## Setting the density of ZrTa3Si2 (Pmc2_1) by biaxial strain in the (001) plane

This memo records a search for the biaxial strain in the (001) plane at which ZrTa3Si2 (Pmc2_1) has a density of 11.379 g/cm³, within 0.040 g/cm³, using PBEsol in CP2K. Only the settings -1.5, 0, +1.5 and +3 % can be run.

Run 1 at +3 %: 11.105 g/cm³.

Value so far: too low. Known behaviour: stretching a crystal usually lowers its density. Next setting: +1.5 %, result 11.302 g/cm³.

The last step went in the right direction but not far enough. The next run is at 0 %, further on. It gives 11.504 g/cm³.

The results for the adjacent settings 0 % and +1.5 % enclose 11.379 g/cm³, yet each lies outside the tolerance. The closest result belongs to +1.5 % and amounts to 11.302 g/cm³. Joining the two results by a straight line gives an estimate of about +0.9 % for the target.